This part looks for the thickness of a film with (0001) faces that gives Li (R-3m) a work function of 3.300 eV, within 0.007 eV. All runs use PBEsol in VASP. The workflow supports runs at 5, 7.4, 14.9 and 22.3 Å and at no other settings.

To begin with, we calculate at 14.9 Å and get 3.321 eV. This is above the target, and one point is not enough to show which way to move. A second run at 5 Å gives 3.450 eV. That moved away from the target. The next run is at 22.3 Å, on the other side, and gives 3.303 eV. That is inside the tolerance for a target of 3.300 eV, so we stop after three runs.